## Finding the biaxial strain in the (001) plane that gives BaAl4 (I4/mmm) the wanted density

For BaAl4 (I4/mmm), the biaxial strain in the (001) plane is varied until the density is 3.263 g/cm³ within 0.009 g/cm³. Each run is an RPBE calculation in Quantum ESPRESSO. Possible settings: 0, +1.5, +3 and +4.5 % only.

Starting at 0 %: 3.393 g/cm³. Stretching a crystal usually lowers its density. With the current value too high, that points to +3 %, which gives 3.265 g/cm³. The search ends with this run, as the result lies within the tolerance.